For Ba2HfTiO6 (Fm-3m), a minimum direct gap of 2.398 eV is wanted, within 0.009 eV. The biaxial strain in the (001) plane that gives it is found from PBEsol calculations in Quantum ESPRESSO 7.5. Runs are possible only at 0, +0.75, +1.5 and +2.25 %.

First, 0 % is tried. It gives 2.458 eV.

Too high a value was returned by the first run. That run had been made at an extreme setting. For this reason the remaining candidates all lie on one side, and +1.5 % is taken next. The result is 2.333 eV.

The target is placed at about +0.72 % by a straight line through the last two runs. The run at +0.75 %, the nearest setting, gives 2.395 eV.

The result is close enough to 2.398 eV, and the search is complete.